Search for a target minimum direct gap among crystals that contain indium

Calculations with LDA in CP2K, made for one candidate at a time, are used to identify which of 11 crystals that contain indium has a minimum direct gap of 2.628 eV, within 0.070 eV.

Each candidate's mean atomic mass, known beforehand, is given in the following table.

| candidate | structure | mean atomic mass (u) |
|---|---|---|
| GaInB2N4 | Amm2 | 32.8 |
| In4SeS3 | Pm | 79.3 |
| Al2GaInO6 | Cm | 33.5 |
| YInAg2S4 | I-4 | 68.5 |
| YAl2Ga2InN6 | Cm | 40.1 |
| AlGaIn2N4 | P-4m2 | 47.8 |
| GaInBN3 | Imm2 | 39.6 |
| ScGaInN3 | Cm | 45.3 |
| InB7N8 | Cmm2 | 18.9 |
| Ga2InN3 | I-4m2 | 49.4 |
| VInPb2O6 | Pmm2 | 67.6 |

Previous results show a trend within crystals that contain indium: a higher mean atomic mass mostly goes with a smaller minimum direct gap. The search uses this to choose.

Calculation begins with GaInB2N4, which gives 1.989 eV. Since the result falls short of the target, the next candidate is InB7N8, with a lower mean atomic mass of 18.9 u. Its result is 2.606 eV. This crystal is therefore the one sought, and the search ends.